**Searching crystals that contain aluminium for a target band gap**

Which of 9 crystals that contain aluminium has a band gap of 1.428 eV, within 0.100 eV? To find out, we calculate the band gap with PW91 in PySCF for one candidate after another. Before these calculations, all structures had been relaxed with PBE.

Before the search, we already know the mean atomic mass of each candidate, as listed below.

```
candidate           mean atomic mass (u)
LaAl2BiO6 (P4/mmm)                  49.8
Al6Sb3As2P (P31m)                   59.0
Al2InAs3 (P3m1)                     65.6
Al2InP3 (P3m1)                      43.6
Mn2Al2GaPb (P4mm)                   73.5
Al2AsP (P3m1)                       40.0
Al2InSb3 (P3m1)                     89.0
Al4SbAs2P (Pm)                      51.3
Al2O3 (R-3c)                        20.4
```

The choice is guided by what earlier results show for crystals that contain aluminium: where the mean atomic mass is higher, the band gap is mostly smaller.

The first candidate is Al2InSb3, whose band gap comes out at 0.513 eV. Since the value falls short of the target, Mn2Al2GaPb was taken next because of its lower mean atomic mass of 73.5 u. The result is 0.000 eV. Mn2Al2GaPb moves the result away from the target, against what its mean atomic mass would suggest. The search continues with this in mind. Since the value falls short of the target, Al6Sb3As2P was taken next because of its lower mean atomic mass of 59.0 u. The result is 0.251 eV. Too low. Moving to a lower mean atomic mass, the search takes Al2InP3, at 43.6 u, which returns 1.370 eV. That is within tolerance: Al2InP3 gives 1.370 eV. The search is finished after four runs.